Question: which pressure gives MgI2 (CdI2 type) a density of 6.12 g/cm³, to within 0.08 g/cm³? Runs with the unnamed code at the PBEsol level settle it. No setting other than -1, 0, 0.3, 0.7, 1.5, 3, 5, 7.5 and 10 GPa can be run.

A first calculation at 0 GPa yields 4.92 g/cm³.

The current value is too low. Pressure raises the density, so 0.3 GPa is the next choice, and it gives 4.98 g/cm³.

A straight line through the last two runs reaches the target near 6.00 GPa. The nearest available setting, 5 GPa, gives 5.66 g/cm³.

From a straight line through the last two runs, the estimate is 8.18 GPa. The run at 7.5 GPa, nearest to it, gives 5.91 g/cm³.

A linear estimate from the last two runs puts the target at about 9.60 GPa, so we run the closest setting, 10 GPa, and get 6.14 g/cm³.

The result is within tolerance, which ends the search after five runs.

The runs described above, in sequence:

| pressure (GPa) | density (g/cm³) |
|---|---|
| 0 | 4.92 |
| 0.3 | 4.98 |
| 5 | 5.66 |
| 7.5 | 5.91 |
| 10 | 6.14 |